We ask which of 11 crystals of space group C2/m has a band gap of 3.9 eV, within 0.2 eV. The band gap is calculated with LDA in GPAW 26.7.0, one candidate at a time. Before these calculations, the crystal structures had been relaxed with PBEsol.

Each candidate's mean atomic mass, known beforehand, appears in the table below.

| candidate | mean atomic mass (u) |
|---|---|
| SnPb4Te3S2 | 139 |
| ZrTi2CrC4 | 36 |
| KTlO | 86 |
| Pb6Te2SeS3 | 139 |
| TiGe3O8 | 33 |
| Ti3Mo5 | 78 |
| LiCuAgS2 | 48 |
| Zn2Al2GaInO8 | 36 |
| Na2MgGeO4 | 26 |
| Rb4PdPtC4 | 69 |
| MgSiO3 | 20 |

Earlier results for crystals of space group C2/m show that those with a higher mean atomic mass mostly have a smaller band gap. This trend guides the choice among the candidates.

1. A first calculation on SnPb4Te3S2 yields 0.0 eV.
2. This is too low, so a crystal with a lower mean atomic mass is chosen next: ZrTi2CrC4, with a mean atomic mass of 36 u. It gives 0.0 eV.
3. Being below the target, this result leads us to MgSiO3, which has a lower mean atomic mass of 20 u. The calculation returns 4.5 eV.
4. A linear estimate from the last two results suggests a mean atomic mass near 22 u. The closest remaining candidate is Na2MgGeO4, with 26 u, which yields 2.7 eV.

The search can be summarised briefly. Its guiding rule and the values found so far indicate a mean atomic mass between 20 u and 26 u for the wanted crystal. No candidate left to try has a value in that window, and so the search concludes without a result. Across the four runs, the value nearest the mark was 4.5 eV, obtained for MgSiO3.